Using PBE in VASP 6.6.1, we look through 10 crystals of space group Cmcm that contain nitrogen one by one for a formation energy of -1.1392 eV/atom, within 0.0600 eV/atom.

Earlier calculations provide the volume per atom for every candidate, shown here.

| candidate | volume per atom (Å³) |
|---|---|
| YScInN3 | 13.20 |
| Zr3BiN | 19.21 |
| TaNb2N3 | 10.73 |
| Zn2InN | 16.99 |
| InCd2N | 20.79 |
| BaCaZnN2 | 19.87 |
| ScAlGaN3 | 10.07 |
| YSc2In2N5 | 12.87 |
| CeNO4 | 17.02 |
| InPb2N | 24.15 |

In earlier work on crystals of space group Cmcm that contain nitrogen, the formation energy has generally been higher where the volume per atom is larger, so we pick candidates with that in mind. Starting with InCd2N, the result is 0.4377 eV/atom. Too high, then, so we look for a smaller volume per atom and pick TaNb2N3 (10.73 Å³). The result is -1.1246 eV/atom. The result meets the target of -1.1392 eV/atom, so this is the crystal we wanted.